Which of the crystals that contain tellurium has the wanted maximum zone-centre phonon frequency without LO shift

We look for a crystal among 11 crystals that contain tellurium whose maximum zone-centre phonon frequency without LO shift is 565 cm⁻¹, to within 30 cm⁻¹. Candidates are calculated one by one with CHGNet 0.3.0 in the chgnet package.

Earlier calculations provide the bulk modulus for all candidates. They are collected here.

| candidate | structure | bulk modulus (GPa) |
|---|---|---|
| MgTe | zinc blende | 57 |
| Sr3FeTeO7 | I4mm | 90 |
| PbTe | rock salt | 35 |
| Li2TiTeO6 | Pmm2 | 92 |
| Fe3TeO6 | R3 | 110 |
| MoTe2O9 | P4/mmm | 169 |
| MgZnTe2O8 | P2 | 106 |
| Sr3TeO6 | R-3 | 95 |
| MoTeO6 | P4/mmm | 169 |
| ZnTeO4 | P2/c | 98 |
| MoTe2O9 | Cmmm | 116 |

For crystals that contain tellurium, earlier results suggest that a higher bulk modulus usually comes with a higher maximum zone-centre phonon frequency without LO shift, and the search follows this.

Starting with Sr3TeO6, we obtain 678 cm⁻¹. The value is too high, which points to a lower bulk modulus. The next choice, Sr3FeTeO7 at 90 GPa, yields 535 cm⁻¹. That matches the target of 565 cm⁻¹, so this crystal is the one sought.